At which pressure does the volume per atom of CO2 (rutile) reach 11.791 Å³, within 0.090 Å³? Calculations with HSE06+D3 in VASP answer this. Calculations are available only at the following settings: 1, 2, 3 and 4 GPa.

The first run, at 1 GPa, gives 13.707 Å³. So far the result is too high. It is known that pressure lowers the volume per atom. The search therefore continues with 2 GPa and obtains 12.851 Å³. The last two runs, joined by a straight line, point to about 3.2 GPa. The run at 3 GPa, the nearest setting, gives 12.279 Å³. The linear estimate from the last two runs is about 3.9 GPa. We take 4 GPa, the nearest setting available, and obtain 11.820 Å³. Here the result meets the tolerance, and the search ends.

The runs described above are gathered here, with the earliest first.

```
pressure (GPa)  volume per atom (Å³)
1                             13.707
2                             12.851
3                             12.279
4                             11.820
```